Selecting from crystals that contain palladium by net spin moment per atom

Among 12 crystals that contain palladium, a crystal with a net spin moment per atom of 1.20 μB, within 0.05 μB, is sought. Candidates are calculated one after another with PBEsol, using Quantum ESPRESSO 7.5.

Values of the density of states near the Fermi level from earlier calculations are available for all candidates and are collected below.

```json
[
  {"candidate": "Co2Pd (P-6m2)", "DOS within 0.2 eV of the Fermi level (states/eV per atom)": 0.961},
  {"candidate": "Fe4Co3Pd (P4/mmm)", "DOS within 0.2 eV of the Fermi level (states/eV per atom)": 0.633},
  {"candidate": "MnFeNiPd (P4mm)", "DOS within 0.2 eV of the Fermi level (states/eV per atom)": 0.701},
  {"candidate": "Mn2Ni4PdPt (Pmmm)", "DOS within 0.2 eV of the Fermi level (states/eV per atom)": 0.977},
  {"candidate": "CoNi2Pd (P2/m)", "DOS within 0.2 eV of the Fermi level (states/eV per atom)": 1.355},
  {"candidate": "Fe3Pd (Fm-3m)", "DOS within 0.2 eV of the Fermi level (states/eV per atom)": 0.932},
  {"candidate": "FeCoPd (Pmm2)", "DOS within 0.2 eV of the Fermi level (states/eV per atom)": 0.684},
  {"candidate": "CoCuPd (P-3m1)", "DOS within 0.2 eV of the Fermi level (states/eV per atom)": 0.928},
  {"candidate": "Fe3Ni2Pd (C2/m)", "DOS within 0.2 eV of the Fermi level (states/eV per atom)": 0.821},
  {"candidate": "MnCoNi5Pd (Pmm2)", "DOS within 0.2 eV of the Fermi level (states/eV per atom)": 1.296},
  {"candidate": "FeCoPd (P3m1)", "DOS within 0.2 eV of the Fermi level (states/eV per atom)": 1.196},
  {"candidate": "CoNiPd2 (Pmmm)", "DOS within 0.2 eV of the Fermi level (states/eV per atom)": 1.188}
]
```

Among crystals that contain palladium, earlier results indicate that a higher density of states near the Fermi level mostly goes with a smaller net spin moment per atom. The search uses this as a guide. The first candidate is MnFeNiPd, with a calculated net spin moment per atom of 1.88 μB. The result lies above the target. Moving to a higher density of states near the Fermi level, the next candidate is Co2Pd (0.961 states/eV per atom), which gives 1.28 μB. A linear estimate through the last two points indicates a density of states near the Fermi level of about 0.996 states/eV per atom for the target. The remaining candidate nearest to this is Mn2Ni4PdPt, at 0.977 states/eV per atom, which gives 1.17 μB. This lies within the tolerance, and the crystal is accordingly the one being looked for.